We want to find the biaxial strain in the (001) plane at which the volume per atom of Ca3SbAs (Pmm2) comes to 36.3 Å³, to within 0.1 Å³, using vdW-DF-cx calculations in SIESTA 5.4.2. The available settings are -1, 0, +1 and +2 %, and any answer must come from this list.

At -1 %, the starting point, the result is 35.0 Å³.

Our current value was too low. Physics helps here: stretching a crystal usually gives it more volume. That fixes the side of the next setting, 0 %, and the run there gave 35.5 Å³.

A straight line through the last two runs reaches the target at about +1.6 %. The nearest setting available is +2 %, and it gives 36.4 Å³.

The value is within the tolerance, and we stopped the search at this point, after three runs in total.

The table below lists all runs described above, in the order in which they were made.

<table>
<tr><th>strain (%)</th><th>volume per atom (Å³)</th></tr>
<tr><td>-1</td><td>35.0</td></tr>
<tr><td>0</td><td>35.5</td></tr>
<tr><td>2</td><td>36.4</td></tr>
</table>